## Step by step: reaching a chosen volume per atom in Ca (fcc) by changing the share of Ca replaced by Li

Here we search for the share of Ca replaced by Li that gives Ca (fcc) a volume per atom of 24.0 Å³, with a tolerance of 1.0 Å³, by running PBEsol calculations in Quantum ESPRESSO 7.5. Runs are available at 0, 25, 50, 75 and 100 % and at no other settings.

Starting at 25 %, the calculation returns 36.3 Å³. The value is above the target, but a single run does not show the direction. A second run at 75 % gives 26.6 Å³. Drawing a straight line through the last two results, we expect the target near 88 %. We run at 100 %, the closest setting we can use, and get 20.3 Å³. None of the available settings gives a result within the tolerance. The target of 24.0 Å³ falls between the results for 75 % and 100 %, which are neighbours. The closest is 75 %, with 26.6 Å³. Linear interpolation between the two results suggests the target would be met at about 85 %.